**A search of crystals of space group P4mm for a given elastic constant C11**

We seek, among 14 crystals of space group P4mm, a crystal whose elastic constant C11 is 249.86 GPa to within 10.00 GPa. Each candidate is calculated in turn using MACE-MPA-0+D3(BJ) in MACE 0.3.16.

Earlier calculations give the following values of formation energy for the candidates.

| candidate | formation energy (eV/atom) |
|---|---|
| ZnSn3O4 | −1.382 |
| CdPbO2 | −1.058 |
| CaTi3Pb2O9 | −2.786 |
| BaCaTi2O6 | −3.311 |
| Cu2ICl | −0.358 |
| MgPbO2 | −1.810 |
| ZnSnO2 | −1.260 |
| HfTiPb2O6 | −2.650 |
| TiSnPb2O6 | −2.071 |
| ScAl2GaN4 | −1.173 |
| Ca2TaGaN4 | −1.057 |
| MgSn5O6 | −1.641 |
| Ba2TaGaN4 | −0.940 |
| Bi2IBrO2 | −1.379 |

In earlier results for crystals of space group P4mm, crystals with a higher formation energy mostly have a lower elastic constant C11. This rule, which applies to crystals of space group P4mm, directs the search.

1. We begin with Cu2ICl and obtain 65.73 GPa.
2. The result falls short of the target. We therefore choose MgSn5O6, whose formation energy is lower (−1.641 eV/atom), and obtain 98.26 GPa.
3. This is too low, so a crystal with a lower formation energy is tried next: HfTiPb2O6, whose formation energy is −2.650 eV/atom. It gives 252.66 GPa.

This is the required crystal. The search took three runs.